Using PBEsol in VASP 6.6.1, we calculated the transverse speed of sound for one candidate at a time in order to find which of 10 crystals of space group Pm-3m reaches 3.74 km/s within 0.08 km/s. Prior calculations have established the volume per atom of all the candidates, and we summarise them as follows.

<table>
<tr><th>candidate</th><th>volume per atom (Å³)</th></tr>
<tr><td>K3IO</td><td>29.25</td></tr>
<tr><td>Na3AgO</td><td>19.44</td></tr>
<tr><td>NdB6</td><td>9.89</td></tr>
<tr><td>TiTa3C4</td><td>10.73</td></tr>
<tr><td>TaO</td><td>12.29</td></tr>
<tr><td>Ba4TeS3</td><td>34.53</td></tr>
<tr><td>Mg3GaN</td><td>15.44</td></tr>
<tr><td>Na4HCl3</td><td>20.83</td></tr>
<tr><td>Li4HCl3</td><td>14.92</td></tr>
<tr><td>K4HCl3</td><td>29.33</td></tr>
</table>

Among crystals of space group Pm-3m, earlier results show that a larger volume per atom generally goes with a lower transverse speed of sound. This trend guided the choice of candidates.

1. Na3AgO was calculated first, with a transverse speed of sound of 2.43 km/s.
2. The result lies below the target. The next candidate, NdB6, has a smaller volume per atom (9.89 Å³) and gave 4.77 km/s.
3. Fitting a straight line to the last two results suggests a volume per atom of roughly 14.09 Å³. Li4HCl3, at 14.92 Å³, is the closest of the candidates left and gave 3.67 km/s.

As the value lies within the tolerance, this is the crystal sought, found after three runs.